This search seeks the pressure at which the density of HgSn2Pb2Te5 (P4mm) equals 8.30 g/cm³ within 0.06 g/cm³, computed with r2SCAN in VASP. Calculations are available only at 0, 1, 2 and 4 GPa.

Starting at 0 GPa gives 7.79 g/cm³. The current value is too low, and pressure raises the density. The search therefore moves to 1 GPa, with 7.97 g/cm³. The linear estimate is about 2.8 GPa. Its nearest available setting, 2 GPa, returns 8.13 g/cm³. From a straight line through the last two points, the target lies near 3.1 GPa. The run at 4 GPa, closest to it, yields 8.42 g/cm³. Between the adjacent settings 2 GPa and 4 GPa, the result crosses the target of 8.30 g/cm³ without either falling within tolerance. 4 GPa is closest, with 8.42 g/cm³. Linear interpolation gives about 3.2 GPa.

The following table collects all runs above, in order of execution.

| pressure (GPa) | density (g/cm³) |
|---|---|
| 0 | 7.79 |
| 1 | 7.97 |
| 2 | 8.13 |
| 4 | 8.42 |